**Dependence of the mean nearest-neighbour distance of TaPt3 (Pmmn) on biaxial strain in the (001) plane**

For TaPt3 (Pmmn), the biaxial strain in the (001) plane yielding a mean nearest-neighbour distance of 2.64 Å to within 0.01 Å is sought. EAM calculations with LAMMPS are used for this purpose. The search was confined to the discrete settings -3, -2, -1 and 0 %.

The search is started at -2 %, where 2.67 Å is obtained.

-3 % was tried next, because the value so far was too high and stretching a crystal usually moves its atoms apart. It gave 2.64 Å. With this value, the target of 2.64 Å is reached within the tolerance after two runs, and the search was stopped.